For SiGeO4 (Cmmm), the strain along [010] under uniaxial stress is sought at which the minimum direct gap comes to 2.459 eV (within 0.010 eV). The runs use PBE in VASP. Only the settings 0, +1, +2 and +3 % are available for runs.

First run: +2 %, giving 2.536 eV. The value is above the target, but one run cannot show the direction. At 0 % the result is 2.696 eV. By a straight line through the last two points, the target lies at about +3.0 %. +3 % is nearest and gives 2.463 eV. That is within the tolerance. The search stops here, after three runs.